For SnSiO4 (Cmmm), we seek the biaxial strain in the (010) plane that yields a mean nearest-neighbour distance of 1.8484 Å to within 0.0010 Å, by means of rigid-ion Morse calculations in LAMMPS. The search is restricted to the discrete settings -1, -0.5, 0, +0.5 and +1 %.

At 0 %, the first run returns 1.8423 Å. The result to date is too low. It is established that stretching a crystal usually moves its atoms apart, so the search continues with +0.5 %, for which a value of 1.8484 Å is obtained. As this matches 1.8484 Å within the tolerance, the procedure is complete after two runs.